### Strain along [100] under uniaxial stress needed for the target density of SiGe5 (Imm2)

We look for the strain along [100] under uniaxial stress at which SiGe5 (Imm2) has a density of 4.83 g/cm³, within 0.01 g/cm³. All runs use PET-MAD-S 1.6 in UPET. Runs are possible only at -3, -2, -1 and 0 %.

The first result, at -1 %, is 4.86 g/cm³. It is known that stretching a crystal usually lowers its density. With the value too high, the next setting is 0 %, and it gives 4.83 g/cm³. That lies within tolerance of the target of 4.83 g/cm³. The search ends after two runs.